Search among crystals of space group P3m1 for a target band gap

The question for this part of the work was which of 13 crystals of space group P3m1 reaches a band gap of 0.87 eV, within 0.08 eV. We answered it with PBEsol calculations in PySCF, one candidate after another. All calculations start from structures that had previously been relaxed with r2SCAN.

Below, each candidate appears with its mean atomic mass, which was available from the outset.

```
candidate	mean atomic mass (u)
SiGe	50
SiGe7Sn4	84
Al5GaN6	24
NbW2C3	83
ZrZnN2	46
Al3GaIn2N6	39
BaMg2AsP	58
CaMg2AsP	39
In2AsP	84
GeSn	96
SrMg2AsP	48
ZrSiC2	36
ZrMoN2	54
```

For crystals of space group P3m1, previous results indicate that the band gap tends to be smaller where the mean atomic mass is higher, and the choice of the next candidate followed this trend.

The first candidate was ZrMoN2, whose band gap came out as 0.00 eV.

With the value below the target, we moved to ZrSiC2, whose mean atomic mass of 36 u is lower, and found 0.83 eV.

The search therefore stopped with this crystal as the one being looked for.